At which biaxial strain in the (110) plane does the maximum zone-centre phonon frequency without LO shift of Cu2ZnSnSe4 (I-42m) come to 226 cm⁻¹? The answer is found by calculations with PET-OMAD-S in UPET 0.3.1. A deviation of up to 1 cm⁻¹ is accepted. Runs are possible only at the following settings: -2, -1, 0, +1 and +2 %.

The first run is at 0 %. It gives 222 cm⁻¹. The target is higher than this result. A second point is needed to find the direction. At -1 %, the value is 226 cm⁻¹. The result is close enough to the target. The search finishes after two runs.